The question was which of 10 crystals of four elements has a bulk modulus of 97.78 GPa, to within 5.00 GPa. I calculated the bulk modulus for one candidate at a time with MACE-MPA-0 in MACE. From earlier calculations, the volume per atom of each candidate is as follows:

```
candidate   structure  volume per atom (Å³)
FeNi4CuS8       F-43m                 15.17
KFeNiAs2        I-4m2                 19.88
Al6As3P2N        P3m1                 20.33
BaNb2SnO6      P4/mmm                 14.13
Cd3Hg3SeS5       P3m1                 27.34
KHf2BiO6         C2/m                 18.61
In5Sb2As2P         Cm                 31.38
Mn2GaCo4Sn       R-3m                 12.66
SrNb2PbO6      P4/mmm                 13.74
HfTi2VO8         Pmmm                 11.15
```

Within crystals of four elements, earlier results point to a lower bulk modulus for those with a larger volume per atom in most cases, so I used that as a guide.

The search began with SrNb2PbO6, giving 172.35 GPa. Too high, so I moved to a crystal with a larger volume per atom, namely Al6As3P2N (20.33 Å³), which gave 85.23 GPa. A linear estimate from the last two points suggests a volume per atom of roughly 19.38 Å³. The closest remaining candidate is KFeNiAs2 at 19.88 Å³, which gave 41.94 GPa. The value for KFeNiAs2 moved away from the target rather than towards it, a sign that the volume per atom alone doesn't decide things. With the result too low, I turned to FeNi4CuS8, which has a smaller volume per atom (15.17 Å³), and obtained 109.60 GPa. Since the result is above the target, I picked KHf2BiO6, whose volume per atom is larger, at 18.61 Å³. It came out at 96.02 GPa. This crystal fits the target, so no further candidates needed checking.